Suppose we want a crystal with a maximum zone-centre phonon frequency without LO shift of 257.1 cm⁻¹, give or take 4.0 cm⁻¹, among 13 crystals of space group P-4m2 that contain tellurium. We calculate the maximum zone-centre phonon frequency without LO shift of the candidates one by one with PET-MAD-S 1.6, using UPET.

The mean atomic mass is already known for every candidate and is listed in the table below.

\begin{tabular}{lr}
\hline
candidate & mean atomic mass (u) \\
\hline
Ga3AgAs2Te2 & 90.26 \\
NaCuHgTe2 & 108.47 \\
AgInTe2 & 119.47 \\
In3AgSb2Te2 & 118.88 \\
Hg4Te3S & 152.15 \\
LiIn3Sb2Te2 & 106.27 \\
ZnCdTe2 & 108.25 \\
ZnPbTe2 & 131.94 \\
KIn3Sb2Te2 & 110.28 \\
NaIn3Sb2Te2 & 108.27 \\
MgCdTe2 & 97.98 \\
Cd2TeSe & 107.85 \\
In3AuSb2Te2 & 130.02 \\
\hline
\end{tabular}

Among crystals of space group P-4m2 that contain tellurium, earlier results show that the maximum zone-centre phonon frequency without LO shift is mostly lower when the mean atomic mass is higher. This guided which candidate we tried.

Our first choice is ZnCdTe2, with a calculated maximum zone-centre phonon frequency without LO shift of 171.8 cm⁻¹. That lies below the target, so we move to Ga3AgAs2Te2, which has a lower mean atomic mass of 90.26 u. The calculation gives 254.9 cm⁻¹. This is the crystal we were looking for, so the search ends here after two runs.